# Determination of the biaxial strain in the (001) plane that sets the in-plane stress of Y6ScAlN8 (C2/m)

To find the biaxial strain in the (001) plane giving Y6ScAlN8 (C2/m) an in-plane stress of 1.633 GPa (tolerance 0.400 GPa), a series of PET-MAD-S 1.6+D3(BJ) calculations was run in UPET. Permitted settings for the runs: -1, -0.5, +0.5 and +1 %.

Run 1 at +1 % gives 3.534 GPa.
The last value is too high. Because more stretching needs more tensile stress, the search moves to +0.5 %. The result there is 1.850 GPa.
This is within the tolerance, and the search ends.